Here we have 13 crystals that contain aluminium, and we look for one with a minimum direct gap of 4.52 eV, within 0.10 eV. The minimum direct gap is calculated for one candidate at a time with GLLB-SC in GPAW 26.7.0. Keep in mind that the structures were first relaxed with r2SCAN, and only then were the values calculated with another method. Before we start, the table shows the known mean atomic mass of every candidate.

| candidate | structure | mean atomic mass (u) |
|---|---|---|
| TiAl2Ru | F-43m | 50.7 |
| AlGa2P3 | I-4m2 | 43.2 |
| Al2InAs3 | P3m1 | 65.6 |
| ZrAl2Ru | F-43m | 61.6 |
| AlInAs2 | I-42d | 72.9 |
| GaAlP2 | I-42d | 39.7 |
| AlP | P4_2/mnm | 29.0 |
| AlIn3AsP3 | P3m1 | 67.4 |
| ScAlGa2N4 | Pm | 33.4 |
| AlGa2N3 | P3m1 | 34.7 |
| AlPb2BiO6 | Fm-3m | 74.6 |
| Sc3AlN4 | P-43m | 27.2 |
| Al2GaN3 | I4/mmm | 27.6 |

Here is a helpful pattern from earlier results: among crystals that contain aluminium, the minimum direct gap mostly falls as the mean atomic mass rises. So we let the mean atomic mass guide our choice.

First we calculate GaAlP2 and get a minimum direct gap of 2.72 eV.

To bring the value up, we go to a crystal with a lower mean atomic mass: Sc3AlN4, at 27.2 u. This gives 4.65 eV.

If we draw a straight line through the last two results, the target falls at a mean atomic mass of about 28.0 u. The closest remaining candidate is Al2GaN3 (27.6 u), which gives 5.02 eV.

The value for Al2GaN3 went the wrong way, even though its mean atomic mass suggested otherwise. So the mean atomic mass is not all that counts, and we continue. We are above the target, which points to a higher mean atomic mass. The next candidate is ScAlGa2N4, with a mean atomic mass of 33.4 u, and it gives 4.47 eV.

This crystal matches the target of 4.52 eV, so we are done after four runs.